The task is to find, among 14 crystals of space group I-42m, a crystal with an effective hole mass of 0.44 mₑ, to within 0.05 mₑ. Each candidate is calculated separately with PBEsol in VASP. Earlier calculations give the band gap for every candidate. These values are collected in the following table.

| candidate | band gap (eV) |
|---|---|
| ZnAl2SiAs4 | 1.20 |
| BeAl2SiAs4 | 1.05 |
| Zn2BeHgTe4 | 0.98 |
| CaLi2SiO4 | 5.33 |
| Cs2GaInSe4 | 1.86 |
| LiScZr2O6 | 3.08 |
| ZrTi3O8 | 2.49 |
| SrHfAl2O6 | 3.21 |
| KLaHf2O6 | 4.07 |
| KScZr2O6 | 3.09 |
| BaHfGa2O6 | 2.62 |
| SrAl2SnO6 | 0.89 |
| GaAl3As4 | 1.35 |
| MgZn3O4 | 1.26 |

The search is guided by earlier results for crystals of space group I-42m: where the band gap is larger, the effective hole mass is mostly larger too. First we calculate KScZr2O6: the effective hole mass is 1.24 mₑ. The result exceeds the target. We pick a crystal with a smaller band gap, GaAl3As4 at 1.35 eV, and obtain 0.20 mₑ. The last two results, joined by a straight line, point to a band gap near 1.75 eV. Running Cs2GaInSe4, whose band gap of 1.86 eV is the nearest among those left, gives 0.55 mₑ. This search ends after three runs with no match for the target of 0.44 mₑ. By the search rule, the band gap of the wanted crystal should lie between 1.35 eV and 1.86 eV. No candidate left on the list has a band gap there. The best result so far was that of Cs2GaInSe4, at 0.55 mₑ.